The aim was to find the biaxial strain in the (11-20) plane at which the in-plane stress of Ti5Al2C3 (R-3m) reached -8.15 GPa, within 0.70 GPa. This was answered with PBEsol calculations in the unnamed plane-wave code. The set of settings was fixed in advance at -2, -1, +1 and +2 %, so runs could be made at these values only.

At -1 %, the first run gave -3.73 GPa. So far the value had been too high. It is known that more stretching needs more tensile stress. On that basis -2 % was chosen next, and it gave -7.72 GPa. With this the target was reached within the tolerance. The search took two runs in total.